To find, among 12 crystals of four elements, the one with an effective electron mass of 0.59 mₑ, within 0.02 mₑ, I calculated the candidates one by one using TPSS in VASP.

The following table gives the minimum direct gap of all the candidates, as found in earlier calculations.

```
candidate   structure  minimum direct gap (eV)
ScTaGe2O6        Amm2                    3.226
Cs2Mg2SbP        P4mm                    1.224
ScTaPb2O6        Amm2                    2.771
Mg2HfTiO6       Fm-3m                    1.231
Ba3Ti2SnO9       Amm2                    2.750
Ba3ZrTi2O9       Amm2                    2.888
ScTaSn2O6        Amm2                    2.477
Cs3SbAsBr9       P3m1                    2.221
Mg2GeSn2O8       C2/m                    1.889
MgAlSe2I         P2/m                    1.545
KLaHf2O6         Amm2                    3.846
BaCaHf2O6        Amm2                    4.161
```

The choice was guided by earlier results for crystals of four elements, where those with a larger minimum direct gap mostly also have a larger effective electron mass. For Cs3SbAsBr9, the first one I calculated, the result was 0.51 mₑ. This was too low, which called for a larger minimum direct gap. I chose ScTaSn2O6 at 2.477 eV, and the result was 0.36 mₑ. The rule of thumb failed for ScTaSn2O6, whose result lay further from the target, so the minimum direct gap alone does not settle it. The search continued from that point. Being too low, the result pointed to a crystal with a larger minimum direct gap. That was ScTaGe2O6, at 3.226 eV, with a result of 0.54 mₑ. To bring the value up, the next candidate needed a larger minimum direct gap, so I took KLaHf2O6 (3.846 eV), which gave 0.60 mₑ. That makes this crystal the one being looked for, and the search stops here.